## Which biaxial strain in the (001) plane gives Cu3SbSe4 (I-42m) the mean nearest-neighbour distance we want

For Cu3SbSe4 (I-42m), I look for the biaxial strain in the (001) plane at which the mean nearest-neighbour distance comes to 2.4244 Å, within 0.0008 Å, using PBEsol in VASP 6.6.1. I can run the calculations at 0, +1, +2 and +3 % and at no other settings.

The first run, at 0 %, gives 2.4074 Å. So far the value comes out too low. I choose +2 % next because stretching a crystal usually moves its atoms apart, and it gives 2.4183 Å. The linear estimate from the last two runs puts the target at about +3.1 %. At +3 %, the closest setting I can use, the value is 2.4241 Å. That meets the target: at +3 % the value is 2.4241 Å, after three runs in all.

You can find every run from above in this table, kept in the order in which I made them.

```
strain (%)  mean nearest-neighbour distance (Å)
0                                        2.4074
2                                        2.4183
3                                        2.4241
```